To find the biaxial strain in the (010) plane that gives NiGe (Pnma) a volume per atom of 13.652 Å³ (within 0.010 Å³), I ran a series of MACE-MPA-0 calculations in MACE 0.3.16. The set of settings is fixed at -3, -2, -1 and 0 %, and runs outside that set are not possible.

I started at 0 %, which gives 13.716 Å³. So far the result is too high, and because stretching a crystal usually gives it more volume, the search moves to -1 %. That run gives 13.656 Å³. That counts as a match for the target, and the search is finished after two runs.